Target for this series: a mean nearest-neighbour distance of 2.5992 Å for Al2Ga3Sb4As (Imm2), within 0.0010 Å, by adjusting the shear strain between [100] and [001]. Calculations are done with PBEsol in VASP. Only the settings 0, +2.25, +4.5 and +6.75 % were available for the calculations.

The initial run at +6.75 % returned 2.5817 Å. Since the first run already sat at the end of the range and fell short of the target, the only settings left to test are on the opposite side. Setting +4.5 % was taken next and gave 2.5901 Å. According to a linear estimate based on the last two runs, the target lies at about +2.1 %. The nearest possible setting is +2.25 %, and it gave 2.5988 Å. The result agrees with the target of 2.5992 Å within the tolerance, so no further runs are needed. The search took three runs.

All runs mentioned so far are summarised below, in the order they were made.

```
strain (%)  mean nearest-neighbour distance (Å)
6.75                                     2.5817
4.5                                      2.5901
2.25                                     2.5988
```